Finding a specified density of states near the Fermi level among films that contain molybdenum

Among 9 films that contain molybdenum, we seek one whose density of states near the Fermi level equals 0.71 states/eV per atom within 0.02 states/eV per atom. The density of states near the Fermi level is computed with PBEsol in the unnamed code, for a single candidate per run. For each candidate, the mean nearest-neighbour distance is known from previous calculations, as listed here.

```
candidate,crystal structure,film,mean nearest-neighbour distance (Å)
ZrMoN2(11-20),P-6m2,7.4 Å,2.093
VMo4Si2Ge(101),I4/mcm,10.8 Å,2.515
WMo8(100),I4/mmm,9.4 Å,2.625
Mo2O3(10-11),–,"10 Å, O at the surface",1.987
TaMoO4(100),Cmmm,10.4 Å,1.960
TiNi4Mo(110),C2/m,5.0 Å,2.402
GaMo4S8(001),F-43m,9.7 Å,2.306
Zr3W2MoC6(11-20),–,"9 Å, Mo at the surface",2.136
FeMoSi2(001),P2_1,4.7 Å,2.382
```

Among films that contain molybdenum, a larger mean nearest-neighbour distance mostly goes with a higher density of states near the Fermi level, as earlier results show. We use this to choose which candidate to calculate.

We start with WMo8(100) and obtain a density of states near the Fermi level of 1.00 states/eV per atom. That is too high, so a crystal with a smaller mean nearest-neighbour distance is next: TiNi4Mo(110), with a mean nearest-neighbour distance of 2.402 Å. It gives 1.25 states/eV per atom. Contrary to the rule of thumb, TiNi4Mo(110) took us further from the target. The mean nearest-neighbour distance evidently does not decide everything, and the search goes on. We are above the target and go to a smaller mean nearest-neighbour distance: the calculation for TaMoO4(100), with a mean nearest-neighbour distance of 1.960 Å, yields 0.45 states/eV per atom. A straight line through the last two results puts the target at a mean nearest-neighbour distance of about 2.104 Å. Of the remaining candidates, ZrMoN2(11-20) (2.093 Å) comes nearest. It gives 0.71 states/eV per atom. The search is complete: this is the crystal we were after, found after four runs.